**Adjusting the strain along [0001] under uniaxial stress to set the density of GaInAsN (P3m1)**

This search aims to find the strain along [0001] under uniaxial stress at which GaInAsN (P3m1) attains a density of 5.78 g/cm³, to within 0.01 g/cm³, using PBE+D3(BJ) calculations in CP2K 2026.2. Runs were possible at 0, +1, +2 and +3 % and at no other settings, which limits the question to these points.

We begin at +1 %, which yields 5.84 g/cm³. The value so far was too high. Because stretching a crystal usually lowers its density, the next run used +2 %, which gave 5.81 g/cm³. A linear estimate from the last two runs points to about +3.0 %, so we run at +3 %, the closest available setting, and obtain 5.78 g/cm³. That is close enough to the target of 5.78 g/cm³, and the search is complete after three runs.

The table below lists every run described above, in the order in which it was made.

| strain (%) | density (g/cm³) |
|---|---|
| 1 | 5.84 |
| 2 | 5.81 |
| 3 | 5.78 |